Target: a Young's modulus of 177 GPa, with a tolerance of 9 GPa, from a pool of 9 crystals of three elements. We calculate candidates one by one with PBE in VASP. For each candidate, the volume per atom is already known from earlier calculations, as listed here.

```json
[
  {"candidate": "Ba2InBi", "structure": "Amm2", "volume per atom (Å³)": 42.25},
  {"candidate": "YbScSi2", "structure": "Amm2", "volume per atom (Å³)": 20.50},
  {"candidate": "CuAgCl2", "structure": "P4/mmm", "volume per atom (Å³)": 19.77},
  {"candidate": "Ga2TlP3", "structure": "I-4m2", "volume per atom (Å³)": 23.15},
  {"candidate": "LiNi3C", "structure": "Pm-3m", "volume per atom (Å³)": 10.61},
  {"candidate": "Ti2AlGa", "structure": "Cmmm", "volume per atom (Å³)": 15.96},
  {"candidate": "WSO6", "structure": "R-3", "volume per atom (Å³)": 10.28},
  {"candidate": "AlNi2Mo", "structure": "Heusler", "volume per atom (Å³)": 12.89},
  {"candidate": "ZrHf3O8", "structure": "Immm", "volume per atom (Å³)": 12.79}
]
```

For crystals of three elements, earlier results point to a pattern: when the volume per atom is larger, the Young's modulus is mostly lower. We choose candidates with that in mind. First up is YbScSi2, which gives 124 GPa. Too low. We move to a smaller volume per atom and take Ti2AlGa, with 15.96 Å³, which gives 177 GPa. This is the crystal we were after, found after two runs.